The task here is to find the thickness of a film with (100) faces at which NiRhAs (P4/nmm) has a mean nearest-neighbour distance of 2.3484 Å, allowing 0.0001 Å either way. The calculations use PBEsol in the unnamed code. I can only run the calculation at the following settings: 3.6, 5.3, 7.1 and 8.9 Å.

I begin at 3.6 Å, which gives 2.3867 Å.

My first run used a setting at the end of the range, and its value came out too high. Only settings on one side remain, so I try 7.1 Å next, which gives 2.3483 Å. That is close enough to the target of 2.3484 Å, and I stop after two runs.